The question addressed here is at which biaxial strain in the (0001) plane the volume per atom of Hf2TeSeS2 (P3m1) reaches 24.249 Å³, within 0.060 Å³, and it is answered by PBE+D3(BJ) calculations in VASP. Calculations are available only at -1.2, 0, +1.2 and +2.4 %, so the answer can be given only in terms of these settings.

A first calculation at 0 % gives a value of 23.795 Å³. The present value is too low. Given that stretching a crystal usually gives it more volume, the appropriate step is towards +2.4 %, and the run at that setting returned 24.574 Å³. From a straight line through the last two results, the target should be reached at about +1.4 %, and the run at the nearest available setting, +1.2 %, yields 24.209 Å³. With this value inside the tolerance, the search is complete, having taken three runs in total.

The table below summarises these runs, each listed in its place in the sequence of the work.

```
strain (%)	volume per atom (Å³)
0	23.795
2.4	24.574
1.2	24.209
```